I looked among 13 crystals of space group Imm2 for a minimum direct gap of 2.0 eV, within 0.1 eV. The minimum direct gap was calculated for one candidate after another, with r2SCAN in GPAW 26.7.0.

I start from the volumes per atom obtained in earlier calculations, which the table below gives for each candidate.

```
candidate    volume per atom (Å³)
CsRbSnI5Cl                  43.57
SiGe5                       22.39
YScInN3                     12.89
Ga3In2Sb5                   31.06
Sn2SeS3                     24.48
ZrSi2Ge2C                   19.40
GaIn2As3                    26.43
B3As2P                      12.99
In5As3P2                    27.23
Zn2Hg3Te4Se                 31.34
AlIn2P3                     23.83
BaSrSn2S6                   24.97
In2B3As5                    18.68
```

I relied on a trend seen in earlier results for crystals of space group Imm2: where the volume per atom is larger, the minimum direct gap mostly falls.

A first run for BaSrSn2S6 gives 0.3 eV. That is too low, so I turned next to a crystal with a smaller volume per atom: YScInN3, whose volume per atom is 12.89 Å³. It gives 2.0 eV. I therefore take this crystal as the answer to the search, after two runs in total.